Which of 13 point defects in crystals that contain germanium has a maximum gap near the Fermi level of 1.12 eV, within 0.03 eV? We calculate the maximum gap near the Fermi level for one candidate at a time, with r2SCAN in the unnamed code.

Earlier calculations give the distance to the site's neighbours of each candidate. The table lists them.

| candidate | crystal structure | defect | mean distance to neighbours (Å) |
|---|---|---|---|
| BeCdGe2P4 | I-4 | Cu-doped, cell of 40 atoms | 2.2657 |
| Ge3N4 | P6_3/m | 16.7% Ag | 2.0688 |
| Hf3Ge3N8 | Imm2 | O-doped, cell of 28 atoms | 2.1435 |
| GeNi2O4 | spinel | Pb-doped, cell of 28 atoms | 2.0752 |
| Mg2Ge | antifluorite | Al-doped, cell of 48 atoms | 2.6618 |
| CdGeP2 | I-42d | Ti-doped, cell of 32 atoms | 2.4792 |
| GeS2 | I-42d | Si-doped, cell of 48 atoms | 2.1369 |
| BeCdGe2As4 | I-4 | In-doped, cell of 40 atoms | 2.6123 |
| SiGe9 | I-4m2 | Al-doped, cell of 50 atoms | 2.4638 |
| Ag2GeS3 | Cmc2_1 | In-doped, cell of 36 atoms | 2.4722 |
| MgCu2GeTe4 | I-42m | Ag-doped, cell of 40 atoms | 2.7559 |
| Si7GeC8 | R3m | 12.5% N | 1.9174 |
| Ge4Te3S | Cm | Sb-doped, cell of 32 atoms | 2.7573 |

Earlier data on point defects in crystals that contain germanium show a trend. Those with a larger distance to the site's neighbours mostly have a smaller maximum gap near the Fermi level. We let this trend guide the search. The first candidate is Ge3N4 with 16.7% Ag. Its maximum gap near the Fermi level comes out as 0.75 eV. This is too low. So we pick a crystal with a smaller distance to the site's neighbours: Si7GeC8 with 12.5% N, with 1.9174 Å. It gives 1.10 eV. That matches the target of 1.12 eV, and we stop here after two runs.